At what share of S replaced by Se does the lattice parameter a of LaS (rock salt) come to 6.05 Å, within 0.01 Å? Calculations with PET-OMat-S in UPET answer this. The computed data cover only the settings 0, 25, 50, 75 and 100 %.

Initially, at 0 %, the value is 5.88 Å.
The next run uses 25 % and gives 5.94 Å. It lies on the only remaining side, because the first run, at an extreme setting, was too low.
By a straight line through the two latest runs, the target lies at about 71 %, so 75 % is next, giving 6.05 Å.
This is within the tolerance of the target, and the search ends.